Which of 10 crystals that contain gallium has an effective electron mass of 0.346 mₑ, within 0.010 mₑ? We calculate the effective electron mass for one candidate at a time, with LDA in SIESTA. The structures used here come from an earlier relaxation with PBEsol.

The table shows the band gap for each candidate. These values come from earlier calculations.

```
candidate,band gap (eV)
Y2AlGaO6 (R3),4.9
GaAl3N4 (Pm),3.7
Ga4InP5 (R3m),1.1
Ga6In6SbAs2P9 (Pm),0.3
Al3Ga2SbAs4 (I-4m2),0.8
Al5GaN6 (P31m),4.0
AlGaIn2O6 (R3),2.1
Ga2SiGeO7 (Cm),2.6
MgScGaO4 (Imma),3.3
GaInP2 (P3m1),0.6
```

Among crystals that contain gallium, a larger band gap mostly goes with a larger effective electron mass. Earlier results show this. It guides our choice.

We begin with Ga4InP5 and obtain 0.187 mₑ. Too low. We need a larger band gap, so we take Ga2SiGeO7 (2.6 eV). It gives 0.325 mₑ. A linear estimate through the two most recent results gives a band gap of about 2.8 eV. Of the candidates still available, MgScGaO4 lies nearest at 3.3 eV, and its result is 0.344 mₑ. This crystal meets the target of 0.346 mₑ. The search ends after three runs.